Runs with LDA in VASP are used to find the strain along [0001] under uniaxial stress at which Cd3Te2Se (P3m1) reaches a mean nearest-neighbour distance of 2.6825 Å. A deviation of up to 0.0006 Å is accepted. The runs are limited to -3.6, -2.4, -1.2 and 0 %.

We start at 0 %. The result is 2.6937 Å. The current value is too high. The next setting follows from physics, because stretching a crystal usually moves its atoms apart. We choose -1.2 %. It yields 2.6897 Å.

A linear estimate from the last two runs points to about -3.4 %. We run at -3.6 %, the closest setting available. The result is 2.6825 Å. This result meets the target. The search stops after three runs.